**Target in-plane stress of FeCoNiPt (Pmmm) and the corresponding biaxial strain in the (001) plane**

For FeCoNiPt (Pmmm), the biaxial strain in the (001) plane that brings the in-plane stress to −1.566 GPa within 0.300 GPa was sought through calculations with PET-OMat-S in UPET 0.3.1. Calculations can be performed only at the following settings: -1, -0.5, +0.5 and +1 %.

The search was begun at +1 %, where 2.598 GPa was obtained.

Because more stretching needs more tensile stress, a value that is too high indicates on which side the next setting should lie. Accordingly, +0.5 % was tried, with a result of 1.344 GPa.

By a linear estimate, the target is reached at about −0.66 %. The run at the nearest setting, −0.5 %, yielded −1.412 GPa.

With this, the target was reached to within the tolerance after three runs in total.